### Finding the biaxial strain in the (0001) plane that gives SiP2O7 (P6_3/m) a wanted density

Using revTPSS in VASP, we calculate the density of SiP2O7 (P6_3/m) at several values of the biaxial strain in the (0001) plane until it reaches 2.80 g/cm³, within 0.01 g/cm³. Calculations are available only at -2, -1, 0, +1 and +2 %, so the answer has to be chosen from among these settings.

The search opens with a run at 0 %, which gives 2.85 g/cm³. As the value we have is too high, we use the fact that stretching a crystal usually lowers its density to decide where to go next. This points to +2 %, for which the calculation gives 2.75 g/cm³.

Taking the last two runs as points on a straight line puts the target at roughly +1.0 %. Running at +1 %, as near to that as the settings allow, gives 2.80 g/cm³. That is close enough to the target, and the search is complete after three runs.